### Crystals that contain indium: a search by formation energy

I look among 11 crystals that contain indium for one with a formation energy of −0.261 eV/atom, within 0.020 eV/atom. Each candidate is calculated separately with LDA in VASP 6.6.1.

For each candidate, the mean nearest-neighbour distance is known from earlier work, and I collect the values in the following table.

| candidate | mean nearest-neighbour distance (Å) |
|---|---|
| Ga2In3Sb3As2 (Imm2) | 2.6188 |
| In2AgBi (P4/mmm) | 3.0328 |
| In5BN6 (P31m) | 1.8920 |
| AlGaIn2Se6 (P-6m2) | 2.5461 |
| AlIn2Bi2P (I-4m2) | 2.6569 |
| Al2InBP4 (Pm) | 2.1875 |
| In5SbAs2P2 (R3m) | 2.5816 |
| Ga2InBN4 (P3m1) | 1.8090 |
| ScAl2InN4 (Pmmm) | 2.1396 |
| InAu2Sn (P-6m2) | 2.7853 |
| InB3Sb4 (R3m) | 2.3298 |

Among crystals that contain indium, earlier results show that a larger mean nearest-neighbour distance mostly comes with a higher formation energy. So I use the mean nearest-neighbour distance to decide which candidate to try. I begin the search with In5SbAs2P2 and obtain −0.153 eV/atom. Since the value is too high, I move to InB3Sb4, whose mean nearest-neighbour distance is smaller at 2.3298 Å. The result is 0.414 eV/atom. This does not follow the rule of thumb: the result for InB3Sb4 is further from the target. So mean nearest-neighbour distance is not everything, and the search goes on. I need a lower value, so I go to a crystal with a smaller mean nearest-neighbour distance. For Ga2InBN4, with 1.8090 Å, I get −0.451 eV/atom. I draw a straight line through the last two points and read off a mean nearest-neighbour distance of about 1.9234 Å. Among those left, In5BN6 (1.8920 Å) is nearest, and I get −0.270 eV/atom. That fits −0.261 eV/atom within the tolerance, and the search ends after four runs.